## Screening crystals of space group R-3m for a chosen density

The task: among 12 crystals of space group R-3m, find one with a density of 5.48 g/cm³, give or take 0.10 g/cm³. Each candidate is calculated separately with rigid-ion Morse, using LAMMPS.

Each candidate's mean atomic mass is known in advance and listed here.

| candidate | mean atomic mass (u) |
|---|---|
| CuScO2 | 35 |
| SrCa3O4 | 34 |
| Mg5Zn2O7 | 26 |
| MgZn3O4 | 36 |
| MnCoO2 | 36 |
| SiGeO4 | 27 |
| AlCuO2 | 31 |
| CuCrO2 | 37 |
| Mg2Sc3AlO8 | 24 |
| Mg4Zn3O7 | 29 |
| Sc3Zn2AlO8 | 30 |
| Zr4GeO10 | 40 |

Earlier results for crystals of space group R-3m show that those with a higher mean atomic mass mostly have a higher density. We use this to guide the choice. We start with Sc3Zn2AlO8, which gives 4.43 g/cm³. This is too low, so a crystal with a higher mean atomic mass is chosen next: SrCa3O4, with a mean atomic mass of 34 u. It gives 3.93 g/cm³. So SrCa3O4 did not behave as the rule of thumb predicts. The mean atomic mass does not tell the whole story, but we continue the search. Being below the target, the result points to a higher mean atomic mass. For Zr4GeO10 (mean atomic mass 40 u), the calculation gave 6.22 g/cm³. Drawing a straight line through the last two points, we expect the target near a mean atomic mass of 38 u. The closest candidate left is CuCrO2, at 37 u. Its result is 5.46 g/cm³. So CuCrO2 is our answer, with 5.46 g/cm³. We reached it in four runs.